A crystal with an electronic permittivity of 2.663, within 0.200, was sought among 11 crystals of three elements. The electronic permittivity was calculated for one candidate after another with PBEsol in VASP 6.6.1.

The table below gives the band gap for each candidate, as obtained in earlier calculations.

\begin{tabular}{lrr}
\hline
candidate & structure & band gap (eV) \\
\hline
K3AgCl4 & Pm-3m & 1.754 \\
ScAlO3 & R3c & 4.705 \\
Si2CO6 & C222 & 5.872 \\
HfGeO3 & cubic perovskite & 1.461 \\
LiSbO3 & R-3 & 2.948 \\
NaYF4 & R-3m & 6.779 \\
HfPbO3 & P4mm & 2.189 \\
KAlF4 & P4/mbm & 7.072 \\
Nb2PbO6 & P-31m & 2.019 \\
AlGa2N3 & Imm2 & 2.438 \\
SiGeO4 & P2\_12\_12 & 3.333 \\
\hline
\end{tabular}

Earlier results for crystals of three elements show that those with a larger band gap mostly have a lower electronic permittivity, and this was used to guide the choice of candidates.

For AlGa2N3, the first candidate, the electronic permittivity came out as 5.391. The result exceeded the target, and Si2CO6, whose band gap was 5.872 eV, was chosen for its larger band gap. It gave 2.588. This lies within the tolerance, and the search was stopped after two runs, with this crystal as the result.